### Screening crystals of space group R3m for a chosen minimum optical phonon frequency

Target: a minimum optical phonon frequency of 103 cm⁻¹, with a tolerance of 3 cm⁻¹, from a pool of 10 crystals of space group R3m. We calculate candidates one by one with PET-MAD-S 1.6+D3(BJ) in UPET 0.3.1. The mean atomic mass of each candidate is already known and listed here.

| candidate | mean atomic mass (u) |
|---|---|
| Al7Sb4P3 | 54.92 |
| Cd3Hg2Te5 | 137.64 |
| AlIn4Sb2P3 | 82.27 |
| Al3Ga2As5 | 59.50 |
| InSbTeSe2 | 104.42 |
| AlGa3TlSb5 | 104.93 |
| ScZnGaO4 | 34.87 |
| Zn4SnSe2S3 | 63.44 |
| Cd7Se2S5 | 78.94 |
| ZnSnO3 | 46.42 |

Earlier results for crystals of space group R3m show that those with a higher mean atomic mass mostly have a lower minimum optical phonon frequency. We use this to choose the next candidate. First up is Cd7Se2S5, which gives 19 cm⁻¹. Below the target, so a lower mean atomic mass is next: ScZnGaO4 with 34.87 u. Result: 103 cm⁻¹. That is close enough to 103 cm⁻¹. This crystal is the answer, and the search took two runs.